The search concerns WMoO6 (Amm2): which strain along [010] under uniaxial stress gives a volume per atom of 14.54 Å³, within 0.01 Å³? It is carried out with PET-OMat-S in UPET. Runs are restricted to the settings -1.5, 0, +1.5 and +3 %.

A first run at +1.5 % gives 14.45 Å³. The value so far is too low. Since stretching a crystal usually gives it more volume, +3 % was run next. It gave 14.55 Å³. This result lies within the tolerance, so no further runs are needed. Total: two runs.